Calculations with SevenNet-l3i5 in SevenNet 0.13.0, done one candidate at a time, were used to find which of 10 crystals of space group Pmma has a longitudinal speed of sound of 4.478 km/s, within 0.080 km/s.

Earlier calculations give the following volumes per atom for the candidates:

```
candidate  volume per atom (Å³)
CaScAl4                  19.763
GeSn                     29.240
SiSn                     27.298
TaNbP2                   16.103
YScAl4                   19.321
PtW                      15.555
Sr2SiGeO6                10.766
WMoN2                    10.226
HfCoSi2                  15.056
Ni2CuGe2                 13.220
```

For crystals of space group Pmma, previous results show a trend: larger volume per atom, mostly lower longitudinal speed of sound. The choice of candidates follows it.

The calculated longitudinal speed of sound of WMoN2, the first candidate, is 6.474 km/s. Too high, so next a crystal with a larger volume per atom: CaScAl4 (19.763 Å³), which gives 6.339 km/s. Since the value is too high, a larger volume per atom is needed. GeSn, with 29.240 Å³, gives 3.636 km/s. Fitting a line through the last two results gives a volume per atom of roughly 26.288 Å³. Of the remaining crystals, SiSn comes closest with 27.298 Å³, and gives 4.528 km/s. That is close enough to 4.478 km/s to be within the tolerance, so this crystal is the one sought.